This search concerns HgRuP2 (R3m) and its lattice parameter c. The target is 19.216 Å, with a tolerance of 0.040 Å. The setting to vary is the pressure, and the runs use PBE in VASP. Calculations are available only at 0, 1.5, 3 and 6 GPa.

The first run is at 0 GPa. It gives 19.589 Å. The last value was too high. It is known that pressure usually shortens the lattice parameters. We therefore try 3 GPa. With this setting the result is 19.344 Å. A straight line through the last two runs reaches the target at about 4.6 GPa. The nearest available setting is 6 GPa. It gives 19.126 Å. The settings 3 GPa and 6 GPa are neighbours. The target of 19.216 Å lies between their results. Neither result is within the tolerance. The closer one comes from 6 GPa, with 19.126 Å. A straight line between the two results reaches the target at about 4.8 GPa.